Target density for Hf2Ti3C2N3 (Imm2): a scan over biaxial strain in the (001) plane

This search looks for the biaxial strain in the (001) plane that brings the density of Hf2Ti3C2N3 (Imm2) to 8.521 g/cm³. A deviation of up to 0.020 g/cm³ is accepted. All runs use r2SCAN in VASP. Calculations could be carried out at -1, 0, +1 and +2 % and at no other settings.

We begin at 0 %. The result is 8.786 g/cm³.

The result so far is too high. It is known that stretching a crystal usually lowers its density. The next run therefore uses +1 %. It gives 8.655 g/cm³.

A straight line through the last two runs reaches the target at about +2.0 %. The nearest available setting is +2 %. It gives 8.525 g/cm³.

The target is reached at +2 %, with 8.525 g/cm³. In total, three runs were made.